Problem: at which biaxial strain in the (100) plane does the in-plane stress of Li4TaAlO6 (Amm2) reach 1.96 GPa, within 0.40 GPa? I answer this with PBEsol calculations in VASP. The settings available to me are -3, -1.5, +1.5 and +3 %, and nothing in between.

Starting at −1.5 %, I get −2.10 GPa. With the value too low, I use the fact that more stretching needs more tensile stress and pick +1.5 % next. This gives 1.82 GPa. With this I have met the target of 1.96 GPa after two runs.